The question considered is which of 9 films that contain lithium reaches a surface energy of 1.198 J/m², with a tolerance of 0.080 J/m². The surface energy is computed candidate by candidate, with r2SCAN in the unnamed code.

The table below lists, for each candidate, the mean nearest-neighbour distance obtained in earlier calculations.

```
candidate           crystal structure    film  mean nearest-neighbour distance (Å)
LiF(110)                    rock salt  21.3 Å                               1.9615
LiNb2O5(010)                     Pmmn   6.1 Å                               1.8833
LiC6(10-10)                    P6/mmm   3.7 Å                               1.4628
NaLi2Sc3N3Cl3(010)                 Cm  10.0 Å                               2.1747
Li3Al2GaO6(010)                  C2/m   4.3 Å                               1.8547
Li2ClF(110)                    P4/mmm  21.2 Å                               2.1096
Li2MgZrO4(100)                  I-4m2   4.2 Å                               2.0457
Li2TaSbO6(11-20)                  R-3   7.8 Å                               1.9081
LiCl(110)                   rock salt   8.9 Å                               2.4447
```

For films that contain lithium, earlier results indicate that mean nearest-neighbour distance and surface energy mostly move in opposite directions. Candidates with a larger mean nearest-neighbour distance are therefore expected to have a lower surface energy. For Li3Al2GaO6(010), the first crystal calculated, the surface energy is 2.364 J/m². As the result exceeds the target, the next candidate should have a larger mean nearest-neighbour distance. NaLi2Sc3N3Cl3(010), with 2.1747 Å, yields 1.158 J/m². With this result the target of 1.198 J/m² is met within the tolerance, and this crystal is therefore the answer.